Here I try to find, out of 11 crystals that contain tin, one whose density is 7.10 g/cm³ within 0.08 g/cm³. Each candidate is calculated separately with PBE in CP2K.

The table gives the known mean atomic mass of each candidate.

```
candidate	structure	mean atomic mass (u)
SnPb3Te4	P4/mmm	156.3
HfSiSn2O8	Cmm2	47.7
MgGeSn2O6	R3	43.0
Ru2Os2GeSn3	P1	126.4
Sn7C	Cm	105.4
GeSnTe2	Pm	111.6
GeSnPbC	P3m1	102.6
Hf3Si2Ge2SnO16	Pmm2	46.3
SnBi2Se3	Immm	128.9
HfGeSn2N4	Cm	68.1
Si3Ge3Sn2	P3m1	67.4
```

My choice was guided by earlier results for crystals that contain tin. In these, a higher mean atomic mass mostly comes with a higher density.

Starting with GeSnPbC, I obtain a density of 7.23 g/cm³.

Too high, so next comes HfGeSn2N4 with a lower mean atomic mass of 68.1 u, giving 7.04 g/cm³.

This crystal meets the target of 7.10 g/cm³, which ends the search.